I want to find the biaxial strain in the (001) plane at which TaSiSnC (Pmm2) has a density of states near the Fermi level of 0.45 states/eV per atom, to within 0.01 states/eV per atom. The runs use PBEsol in VASP 6.6.1. Runs are possible only at the following settings: -2.4, -1.6, -0.8 and 0 %.

Starting at 0 %, the calculation gives 0.54 states/eV per atom. The value from the first run, taken at an end of the range, was too high. The settings left to try all lie on the same side of it. Of these, -0.8 % is next, with a result of 0.51 states/eV per atom. A linear estimate from the last two points puts the target near -2.40 %. I run at -2.4 %, the closest setting, and get 0.45 states/eV per atom. This meets the target of 0.45 states/eV per atom within the tolerance, which ends the search.